The goal is a volume per atom of 10.715 Å³ for ScAlInN3 (P3m1), within 0.020 Å³. We vary the biaxial strain in the (0001) plane and calculate each setting with PBEsol in VASP. The workflow accepts only -1, -0.5, 0, +0.5 and +1 % as settings, so the answer has to come from this list.

The first run, at -0.5 %, gives 10.625 Å³. So far the result is too low. We know that stretching a crystal usually gives it more volume, so the next run uses 0 % and gives 10.708 Å³. The result falls within the tolerance, and we stop after two runs.